We look for a crystal among 9 crystals of three elements with an effective hole mass of 2.05 mₑ. A result within 0.07 mₑ counts. Each candidate is calculated on its own with mBJ in VASP 6.6.1. The crystal structures were relaxed with r2SCAN before these calculations.

Earlier calculations give the minimum direct gap for each candidate. They are listed in the table below.

```
candidate	minimum direct gap (eV)
ZnSnO2 (I-42d)	0.6
Al3GaO6 (Cm)	5.9
GaInS2 (I222)	0.6
Li2SnO3 (Cmc2_1)	3.9
CdGeAs2 (I-42d)	0.6
HgCdTe2 (P3m1)	0.6
Y2H2C (I-4m2)	2.1
SiPb2O4 (I4/mmm)	3.2
NaAg7O4 (R-3m)	1.1
```

I used a trend from earlier results for crystals of three elements. In these, a larger minimum direct gap mostly comes with a larger effective hole mass. Our first candidate is GaInS2, with a calculated effective hole mass of 0.60 mₑ. The result is below the target. The next candidate should have a larger minimum direct gap. We choose SiPb2O4, at 3.2 eV. It gives 0.86 mₑ. Since the result is too low, we look for a larger minimum direct gap. Al3GaO6 has 5.9 eV. Its result is 4.21 mₑ. The last two results give a linear estimate of about 4.2 eV for the minimum direct gap. Among those left, Li2SnO3 is nearest, at 3.9 eV. It gives 2.03 mₑ. This is within the tolerance. So this crystal is the one, found after four runs.